# A screen of crystals that contain platinum for a target maximum zone-centre phonon frequency without LO shift

The question is which of 13 crystals that contain platinum has a maximum zone-centre phonon frequency without LO shift of 287.9 cm⁻¹, within 10.0 cm⁻¹. The maximum zone-centre phonon frequency without LO shift is calculated for one candidate at a time with PET-OMat-S in UPET. Earlier calculations provide the mean nearest-neighbour distance for all candidates. The table gives them.

| candidate | mean nearest-neighbour distance (Å) |
|---|---|
| PdPtSi2 (Pmc2_1) | 2.439 |
| Nb2Al3Pt (P6_3/mmc) | 2.633 |
| CoNi2Pt (R3m) | 2.506 |
| TiAgPt2 (P-6m2) | 2.721 |
| Au3Pd2Pt2Rh (P2/m) | 2.791 |
| AlCuPt2 (I4/mmm) | 2.662 |
| Al6Co3PtRu2 (P4/mmm) | 2.525 |
| Ni2PtRu2Si10 (R3m) | 2.389 |
| Li2Al4NiPt (R-3m) | 2.549 |
| Co2PtIr (C2/m) | 2.592 |
| La2AuPt (Amm2) | 3.078 |
| LaPtBi (half-Heusler) | 3.018 |
| Cu5AgPtRu (Pmm2) | 2.572 |

This search draws on earlier results for crystals that contain platinum. In those, the maximum zone-centre phonon frequency without LO shift was mostly lower when the mean nearest-neighbour distance was larger. The next candidate is chosen accordingly. Candidate one is La2AuPt. The calculated value is 124.5 cm⁻¹. A result that is too low calls for a smaller mean nearest-neighbour distance. The candidate Au3Pd2Pt2Rh has 2.791 Å. It yields 195.4 cm⁻¹. The linear estimate from the last two results is a mean nearest-neighbour distance of roughly 2.417 Å. PdPtSi2, with 2.439 Å, is the closest of those left, and its result is 388.7 cm⁻¹. The last two results, joined by a straight line, suggest a mean nearest-neighbour distance of about 2.623 Å. Among those left, Nb2Al3Pt (2.633 Å) is closest, and it gives 516.3 cm⁻¹. The step to Nb2Al3Pt went the wrong way. The rule of thumb does not always hold. The mean nearest-neighbour distance is one factor among others. Since the last result is too high, TiAgPt2 is chosen next for its larger mean nearest-neighbour distance of 2.721 Å. The calculation gives 283.6 cm⁻¹. This is the crystal sought. The search stops after five runs.